Search over strain along [001] under uniaxial stress for a specified mean nearest-neighbour distance of Ti3NbSi2Ge2 (Pmmm)

We require the strain along [001] under uniaxial stress that brings the mean nearest-neighbour distance of Ti3NbSi2Ge2 (Pmmm) to 2.6001 Å (tolerance 0.0010 Å). Runs were made with GPAW at the PBEsol level. Calculations can only be run at the following settings: -2, -1, 0, +1 and +2 %.

We began at +2 %, which gives 2.6045 Å. With the current result too high, the search moves to +1 %, because stretching a crystal usually moves its atoms apart. The new value is 2.5973 Å. The bracketing settings +1 % and +2 % are neighbours, and neither brings the result within tolerance of the target, which is 2.6001 Å. Of the two, +1 % is closer, at 2.5973 Å. A linear fit between them meets the target at approximately +1.4 %.